Runs with SevenNet-0 in SevenNet are used to find the pressure at which Co3Cu5 (P-6m2) reaches a mean nearest-neighbour distance of 2.3048 Å. A deviation of up to 0.0040 Å is accepted. Calculations are available only at 0, 4, 8 and 12 GPa.

Run 1 is at 0 GPa and gives 2.3302 Å. A result that is too high calls for a change of setting. The change is chosen because pressure usually brings the atoms closer together. 4 GPa is taken next. It yields 2.3147 Å. A straight line through the last two runs reaches the target at about 6.6 GPa. The nearest available setting is 8 GPa. It gives 2.2968 Å. Settings 4 GPa and 8 GPa are neighbours. One result lies above 2.3048 Å, the other below it. Both are outside the tolerance. The closer result belongs to 8 GPa and is 2.2968 Å. A linear estimate places the target at about 6.2 GPa.